At which biaxial strain in the (0001) plane does the volume per atom of GaInO3 (R-3) come to 11.53 Å³, within 0.03 Å³? We answer this with SevenNet-l3i5+D3(BJ) calculations in SevenNet. Calculations are available only at -2, -1, 0, +1 and +2 %.

The first run, at 0 %, gives 11.41 Å³.

It is known that stretching a crystal usually gives it more volume. As the result was too low, the search moved to +2 % and obtained 11.67 Å³.

The linear estimate from the last two runs places the target near +0.9 %. We run at +1 %, the closest available setting, and obtain 11.54 Å³.

This value falls within the tolerance, and no further runs are needed.